Using Tersoff in LAMMPS 22 Jul 2025, we search for the strain along [001] under uniaxial stress at which the volume per atom of SiC (zinc blende) lies within 0.007 Å³ of 10.456 Å³. We are restricted to the settings -1, 0, +1 and +2 %, and no other runs can be performed.

A first calculation at 0 % yields 10.355 Å³. So far the value is too low. Since stretching a crystal usually gives it more volume, the next setting should lie on the side that corrects this, and we therefore try +1 %, which gives 10.403 Å³.

A linear estimate from the last two points puts the target at roughly +2.1 %, so the next run is at +2 %, the nearest setting we can use. It yields 10.451 Å³. This is within the tolerance of the target, so the search ends here.